The volume per atom was to come to 15.377 Å³, within 0.400 Å³, for one of 16 crystals of space group P2/m. The candidates were calculated singly with r2SCAN in the unnamed code.

The table below lists the known mean atomic mass of each candidate.

| candidate | mean atomic mass (u) |
|---|---|
| AlCuSO | 35 |
| SrEuO2 | 68 |
| SrCu2N2 | 49 |
| CuAuPd | 122 |
| Sc4Al3InN8 | 30 |
| SiGeSn2O8 | 39 |
| CoNi2RuSi8 | 42 |
| AgMo3 | 99 |
| ZrTi3O8 | 30 |
| In4Cu7Au | 92 |
| HfNbCN | 74 |
| ZrNbMo2N4 | 54 |
| BaCaCd4Sb4 | 111 |
| NaW2S4 | 74 |
| Ti2SiGe | 49 |
| HfVMo2 | 105 |

For crystals of space group P2/m, a higher mean atomic mass had mostly gone with a larger volume per atom in earlier results, and this was used to decide which candidate to try.

Sc4Al3InN8 came first and gave a volume per atom of 10.492 Å³.

Too low, so the search moved to a higher mean atomic mass, choosing ZrNbMo2N4 at 54 u. It gave 10.714 Å³.

Being too low, the result pointed to a higher mean atomic mass. HfNbCN (74 u) was calculated next and gave 11.488 Å³.

Since the value fell short of the target, AgMo3, with its higher mean atomic mass of 99 u, was taken next, giving 15.996 Å³.

By a straight line through the last two points, the target lay at a mean atomic mass of about 96 u. Among the remaining candidates In4Cu7Au was nearest (92 u) and gave 15.221 Å³.

This was the crystal that was sought, and the search stopped after five runs.